Calculations with r2SCAN, run in VASP 6.6.1, are used to locate the biaxial strain in the (0001) plane at which the effective hole mass of Li2TaNbO6 (R3) comes to 2.024 mₑ, with a tolerance of 0.008 mₑ. Calculations are available at 0, +0.8, +1.6 and +2.4 % and at no other settings.

Starting at 0 % gives a value of 1.914 mₑ. Too low a value from the first run, made at the end of the available range, leaves only one direction open. The next run therefore uses +0.8 % and gives 1.968 mₑ.

Fitting a straight line to the last two runs gives an estimate of about +1.63 % for the target. With +1.6 % as the nearest available setting, the result is 2.008 mₑ. Moving the same way as before, but further, the next run at +2.4 % gives 2.050 mₑ. Although the results for the neighbouring settings +1.6 % and +2.4 % enclose the target of 2.024 mₑ, both remain outside the tolerance. The best of them is +1.6 %, which gives 2.008 mₑ. By linear interpolation the target would be reached at about +1.90 %.